The aim is to find the share of Sn replaced by Ge at which SnSe (Pnma) has a lattice parameter b of 4.199 Å, to within 0.020 Å. I use rev-vdW-DF2 in VASP. Available settings: 0, 25, 62.5, 87.5 and 100 %. Calculations at other settings are not possible.

Run one, at 100 %: 3.899 Å. My first run used the setting at one end of the range, and its result came out too low. That leaves only settings on one side, so I ran 62.5 % next, which gives 4.004 Å. Right direction, but too short a step. I continue to 25 % and get 4.138 Å. A linear estimate from the two latest runs gives about 8 %. The closest setting I can use is 0 %. It gives 4.208 Å. That is within the tolerance, so the search ends here.